# Finding a crystal with a given electron affinity among films with (001) faces

Among 13 films with (001) faces, we looked for a crystal whose electron affinity came to 1.036 eV, to within 0.200 eV, running LDA in VASP for one candidate at a time. From earlier calculations we already had the band gap of each candidate, listed below.

```
candidate	crystal structure	film	band gap (eV)
RbF(001)	rock salt	10.9 Å	5.1
AgTcO4(001)	I4_1/a	8.3 Å	1.0
BaCO3(001)	Pnma	17.7 Å	3.7
Ti3O5(001)	Cmcm	4.9 Å	0.7
MgO(001)	rock salt	8.3 Å	3.7
SrS(001)	–	9 Å, Sr at the surface	2.2
CdS(001)	rock salt	10.8 Å	0.2
SiGeO4(001)	P-42_1m	11.1 Å	1.1
LiBeAs(001)	P4/nmm	6.1 Å	1.2
CaMoO4(001)	I4_1/a	13.8 Å	3.3
RuP4(001)	P-1	11.6 Å	0.2
MgSe(001)	rock salt	5.4 Å	2.4
HfO2(001)	rutile	6.4 Å	4.2
```

Earlier work on films with (001) faces had shown that a larger band gap mostly meant a smaller electron affinity, so we chose accordingly.

Our first calculation was for HfO2(001) and gave an electron affinity of 2.574 eV. To bring the value down, the next pick had a larger band gap. It was RbF(001), whose band gap was 5.1 eV, and the result was 0.910 eV. So RbF(001) met the target, at 0.910 eV.